**Crystals that contain sulfur: selection by band gap**

The aim is to find, among 11 crystals that contain sulfur, one with a band gap of 4.534 eV to within 0.100 eV. Candidates are calculated one after another using evGW0@r2SCAN in VASP. For the relaxation of the structures, which was done first, r2SCAN was used.

Each candidate's mean atomic mass, known beforehand, is given in the following table.

```
candidate          mean atomic mass (u)
SiS2 (C222_1)                     30.74
Cu2HgSiSeS3 (Cm)                  66.36
ZnS (R3m)                         48.72
CuInS2 (I-42d)                    60.62
Zn2CdSeS2 (P3m1)                  64.38
Ag3PS4 (I-42m)                    60.35
Ag2S (Cmcm)                       82.60
MgS (P4_2/mnm)                    28.18
BaPdS3 (P6_3/mmc)                 67.99
Cu2HgSiS4 (I-42m)                 60.50
GaIn2Ag3S6 (C2/m)                 67.94
```

Among crystals that contain sulfur, a higher mean atomic mass has mostly gone with a smaller band gap in earlier results. The choice of candidate follows this. For the first candidate, Zn2CdSeS2, the band gap comes out as 2.553 eV. A lower mean atomic mass is needed after this low result, and SiS2, at 30.74 u, is calculated next, giving 4.521 eV. The result matches the target of 4.534 eV within the tolerance, so this is the crystal that was looked for.